## Locating the biaxial strain in the (100) plane at which Sr2Pd4SbAs2P (P4mm) attains a target mean nearest-neighbour distance

At which biaxial strain in the (100) plane does the mean nearest-neighbour distance of Sr2Pd4SbAs2P (P4mm) come to 2.6889 Å, within 0.0010 Å? This question is addressed by PET-MAD-S 1.6 calculations performed with UPET. The settings considered here are limited to 0, +0.8, +1.6 and +2.4 %.

Starting at +1.6 %, we obtain 2.6918 Å.

The result to date is too high. It is established that stretching a crystal usually moves its atoms apart, so the search continues with +0.8 %, for which a value of 2.6870 Å is obtained.

The target of 2.6889 Å is bracketed by the neighbouring settings +0.8 % and +1.6 %, but both results lie outside the tolerance. The best available setting is +0.8 %, which gives 2.6870 Å, and a straight-line interpolation puts the target at approximately +1.12 %.